Which of 14 crystals that contain phosphorus has a shear modulus of 19.52 GPa, within 2.00 GPa? The shear modulus is calculated for one candidate at a time with PET-MAD-S 1.6 in UPET.

The table lists the formation energy of each candidate as obtained in earlier calculations.

```
candidate           formation energy (eV/atom)
AlGa2As2P (I-4m2)                      -0.5175
Zr2Ge2PBr (P4mm)                       -0.8882
Cd3AsP (Cmme)                           0.0283
CuPSe (Pnma)                           -0.1991
Al7GaP4N4 (P1)                         -0.8525
NaScAg2AsP (P321)                      -0.6354
Ga3AsPN (Cm)                           -0.3693
AlGaInAsP2 (Pmm2)                      -0.5060
Al4In2PN5 (P3m1)                       -0.8406
YP (P6_3/mmc)                          -1.6461
In5SbAs2P2 (I-4m2)                     -0.3252
GaIn4Sb2P3 (R3m)                       -0.2339
Al2AsP (R3m)                           -0.6671
In5AsP4 (R3m)                          -0.3725
```

Among crystals that contain phosphorus, a higher formation energy has mostly gone with a lower shear modulus in earlier results. The choice of candidates follows this rule.

1. Al7GaP4N4 is taken first and gives 76.44 GPa.
2. The value is too high. Cd3AsP is calculated next, because its formation energy of 0.0283 eV/atom is higher. The result is 20.01 GPa.

This crystal is therefore the one sought, and the search ends.